We want the biaxial strain in the (001) plane at which the density of TiSiO4 (Cmmm) comes to 4.04 g/cm³, give or take 0.01 g/cm³. Calculations with rigid-ion Morse in LAMMPS should tell us. For this study, runs are limited to -2, -1, 0, +1 and +2 %, with nothing in between.

We start at +1 % and get 4.08 g/cm³. So far the result is too high. We know that stretching a crystal usually lowers its density, so that points to +2 % as the next setting. It gives 4.03 g/cm³. Close enough to the target of 4.04 g/cm³, so we are done after two runs. Exactly 4.04 g/cm³ would fall at about +1.80 %, going by interpolation between the runs.